The aim is to find which of 12 crystals that contain gallium has a formation energy of -0.177 eV/atom, to within 0.030 eV/atom. The formation energy is calculated with PBE in Quantum ESPRESSO, one candidate at a time.

The mean atomic mass of each candidate is already known and is listed below.

```
candidate    structure  mean atomic mass (u)
AlGa2P2N          P3m1                  40.4
MgAlGaS4           R3m                  35.6
Al3GaIn2As6         Cm                  69.2
Ga3AsN2          I-4m2                  52.0
YGaN2         I4_1/amd                  46.7
Al2Ga3As5          R3m                  63.8
Al4GaAs2P3        Imm2                  42.0
NbGaGeC            R3m                  61.8
Nb3Cr3Ga2         Pmm2                  71.8
ScGaIn2N4           P1                  50.0
VGaCu4Se8           C2                  71.9
GaInSbP           Ima2                  84.3
```

Among crystals that contain gallium, a higher mean atomic mass has mostly gone with a higher formation energy in earlier results, and the choice of candidates is guided by this.

Beginning with AlGa2P2N, the result is -0.388 eV/atom. The result is below the target, which points to a crystal with a higher mean atomic mass. Ga3AsN2, whose mean atomic mass is 52.0 u, gives -0.159 eV/atom. This crystal matches the target within the tolerance and is the one sought.